Searching crystals of space group P3 that contain carbon for a given density

Using VASP with PBE, the density is calculated for one of 12 crystals of space group P3 that contain carbon after another, until one comes within 0.300 g/cm³ of 4.610 g/cm³. For every candidate, the mean atomic mass is known in advance. Here it is:

```
candidate,mean atomic mass (u)
TiTa3Cr2C6,63.9
Ta3VCr2C6,64.2
TaSi5SnC5,41.7
Si2GeCO8,22.4
TiWCN,64.4
Si5SnPbC5,43.9
Ta3Cr2WC6,75.2
Ta3NbCr2C6,67.7
ZrSi5SnC5,34.2
Si5GeSnC5,32.7
TiSi2CO8,20.3
Si2SnCO8,26.2
```

In earlier results for crystals of space group P3 that contain carbon, the ones with a higher mean atomic mass mostly had a higher density as well. This serves as a guide for the search.

The first crystal calculated is TiTa3Cr2C6. Its density is 9.588 g/cm³. To bring the value down, a crystal with a lower mean atomic mass is needed. ZrSi5SnC5, with a mean atomic mass of 34.2 u, gives 4.445 g/cm³. So this is the crystal in question, and the search stops after two runs.